The search looks among 13 crystals of the NiAs type that contain tellurium for one with a density of 11.984 g/cm³, within 0.200 g/cm³. Candidates are calculated one by one with PET-OMat-S in UPET 0.3.1.

For each candidate, the mean atomic mass is known in advance:

```
candidate  mean atomic mass (u)
NbTe                     110.25
PtTe                     161.34
HfTe                     153.05
ScTe                      86.28
FeTe                      91.72
AgTe                     117.73
CdTe                     120.00
CaTe                      83.84
PdTe                     117.01
CrTe                      89.80
MgTe                      75.95
MnTe                      91.27
BeTe                      68.31
```

Among crystals of the NiAs type that contain tellurium, a higher mean atomic mass has mostly gone with a higher density in earlier results. The search uses this to pick the next candidate.

The first candidate is BeTe, with a density of 5.798 g/cm³. This is too low, so a crystal with a higher mean atomic mass is next: HfTe, at 153.05 u. It gives 10.879 g/cm³. With the value too low, the next candidate is PtTe, with a higher mean atomic mass (161.34 u). It yields 12.046 g/cm³. This crystal meets the target of 11.984 g/cm³, so the search stops here.